# Li2ZrWO6 (R3): solving for the biaxial strain in the (0001) plane that yields a given mean nearest-neighbour distance

This search looks for the biaxial strain in the (0001) plane that brings the mean nearest-neighbour distance of Li2ZrWO6 (R3) to 1.944 Å within 0.004 Å, using SIESTA with PBE. The set of settings that can be run is fixed to -4.5, -3, -1.5 and 0 %.

Running at −4.5 % first, we obtain 1.917 Å.

Running −1.5 % next gives 1.952 Å. This setting was chosen because the value was too low and stretching a crystal usually moves its atoms apart.

Since the runs at −4.5 % and −1.5 % bracket the target, the next run is at −3 %, in between. The result is 1.934 Å.

This search finishes without a setting inside the tolerance. The target of 1.944 Å sits between the results of the neighbouring settings −3 % and −1.5 %. The better of the two is −1.5 %, giving 1.952 Å, and a straight line between them meets the target at roughly −2.2 %.